Which of 15 crystals of four elements has a mean nearest-neighbour distance of 2.5172 Å, within 0.0100 Å? The mean nearest-neighbour distance is calculated for one candidate at a time with PET-OMat-S in UPET.

Known values of mean atomic mass for the candidates are listed in the following table.

```
candidate     structure  mean atomic mass (u)
Al2In4As3N3        P3m1                 65.00
FeCoNiPt           Imm2                 92.14
Ba2TaBiS6           R-3                 85.70
Sr2MnReBi4        I-4m2                156.54
In4Ni6CuPd         Pmm2                 81.78
Zn2PbSeS2         I-4m2                 80.18
LiLu4GaS8         F-43m                 73.79
Ga2InBi2P          P3m1                117.20
Zn2Cd6Se5S3          Cm                 81.02
Na3VAs2Cl2         Fmm2                 42.58
Na2Cu3AgCl6        P31m                 46.43
MgMn6Ge3Sn3       P-6m2                 71.38
Al2In3Bi2As3        R3m                104.11
AlGa3Bi2As2          Cm                100.49
Al3Ga3Sb4As2         Pc                 77.25
```

Previous calculations on crystals of four elements show that a larger mean nearest-neighbour distance is mostly found together with a higher mean atomic mass. The next candidate is chosen with this in mind.

Calculation begins with AlGa3Bi2As2, which gives 2.5715 Å.

The value lies above the target. Moving to a lower mean atomic mass, the next choice is FeCoNiPt (mean atomic mass: 92.14 u), with the result 2.5444 Å.

A linear estimate places the target at a mean atomic mass of about 83.76 u. The closest remaining choice, Ba2TaBiS6 with 85.70 u, returns 2.6261 Å.

For Ba2TaBiS6, the result departs from the target despite the trend, which indicates that factors other than mean atomic mass play a part. The search goes on. Being too high, the last result points to a lower mean atomic mass. Al2In4As3N3, with 65.00 u, is calculated next and gives 2.2395 Å.

A straight line through the last two results puts the target at a mean atomic mass of about 79.87 u. Of the remaining candidates, Zn2PbSeS2 comes closest (80.18 u), and it gives 2.4917 Å.

On a linear estimate from the last two results, a mean atomic mass of roughly 81.71 u is required. The nearest remaining candidate is In4Ni6CuPd, at 81.78 u, which yields 2.5187 Å.

This is the crystal that was sought, and the search ends here.